### Dependence of the mean nearest-neighbour distance of ScInN2 (P4/mmm) on the strain along [001] under uniaxial stress

To determine the strain along [001] under uniaxial stress at which ScInN2 (P4/mmm) attains a mean nearest-neighbour distance of 2.261 Å, within 0.001 Å, a series of PBEsol calculations was carried out in Quantum ESPRESSO 7.5. Only the settings 0, +1, +2 and +3 % can be examined, as the runs are restricted to these values.

The value obtained at +1 %, the starting point, is 2.266 Å. Since the value exceeds the target and one run gives no indication of direction, the next calculation is placed at +3 %, yielding 2.255 Å. A straight line through the last two results reaches the target at about +1.9 %. The nearest available setting is +2 %, which gives 2.261 Å. That result falls within the tolerance, which brought the search to an end.